To see at which share of Ge replaced by Si Ge (diamond) attains a density of 3.88 g/cm³, within 0.20 g/cm³, we run a sequence of calculations with Tersoff in LAMMPS 22 Jul 2025. The calculations are limited to a fixed set of settings, namely 0, 37.5, 62.5, 75 and 100 %, and no values in between are available.

The first calculation is done at 75 %. It gives 3.16 g/cm³. We are too low, but one run does not show which direction raises the value. A second run at 62.5 % gives 3.55 g/cm³.

The step helped but fell short, so we push on to 37.5 %, which yields 4.30 g/cm³. Here the search ends without a match. The settings 37.5 % and 62.5 % are neighbours, and the target of 3.88 g/cm³ falls between their results, but neither result lies within the tolerance. The closer of the two is 62.5 %, at 3.55 g/cm³. A straight line between the two results would reach the target at about 52 %.